## Finding the biaxial strain in the (001) plane at which Ta3Au (Pm-3n) reaches a wanted volume per atom

Using VASP with PBEsol, we search for the biaxial strain in the (001) plane at which the volume per atom of Ta3Au (Pm-3n) equals 17.348 Å³, allowing 0.030 Å³. Runs can be performed at -0.75, 0, +0.75 and +1.5 %, but not at any intermediate setting.

At +0.75 %, the first result is 17.529 Å³.
So far the value is too high. We know that stretching a crystal usually gives it more volume, so the search continues with 0 % and obtains 17.339 Å³.
This matches the target of 17.348 Å³ within the tolerance, so the search ends.